**Search over pressure for a given density in Ni3PtSi3Ge (Pm)**

The aim is to find the pressure at which the density of Ni3PtSi3Ge (Pm) comes to 8.53 g/cm³, within 0.04 g/cm³, using MACE-MPA-0 calculations in MACE 0.3.16. The accessible settings are limited to 0, 2, 4 and 8 GPa, and no intermediate values can be run.

A first run at 8 GPa yields 8.61 g/cm³.

Physically, pressure raises the density. The value so far being too high, the next run uses 4 GPa and produces 8.43 g/cm³. Results for the neighbouring settings 4 GPa and 8 GPa lie on either side of the target of 8.53 g/cm³, and both miss the tolerance. Closest is 8 GPa, which gives 8.61 g/cm³. A linear estimate between the two puts the target at about 6.2 GPa.